# On the choice of share of S replaced by Te that gives SrS (rock salt) a desired mean nearest-neighbour distance

We ask what share of S replaced by Te brings the mean nearest-neighbour distance of SrS (rock salt) to 3.0818 Å, allowing a deviation of 0.0200 Å. The answer is sought through calculations with PBEsol in VASP 6.6.1. The calculations, however, can be carried out only at the settings 0, 25, 50, 75 and 100 %, and the answer must therefore be sought among these values.

At 50 %, the starting point, the result is 3.1654 Å. The value is above the target, and a single run leaves open which way to go. A further run is therefore made at 0 %, with the result 2.9883 Å. A linear estimate from the last two results places the target at about 26 %, so the next run is made at 25 %, the closest setting available, and gives 3.0828 Å. The result falls within the tolerance of the target, and the search is complete after three runs.